For CsCl (rock salt), the question was at which pressure its density would equal 3.58 g/cm³, to within 0.04 g/cm³. Runs with PBE in GPAW 26.7.0 were made to answer it. Runs could be performed only at 0, 2, 4 and 6 GPa.

Starting at 0 GPa, the first result was 3.18 g/cm³.

The result up to this point had been too low. As pressure raises the density, 4 GPa lay on the side that should correct this, and it gave 3.85 g/cm³.

Drawing a straight line through the last two results placed the target near 2.4 GPa. The closest setting available was 2 GPa, and it gave 3.57 g/cm³.

This was within the tolerance, and the search ended there.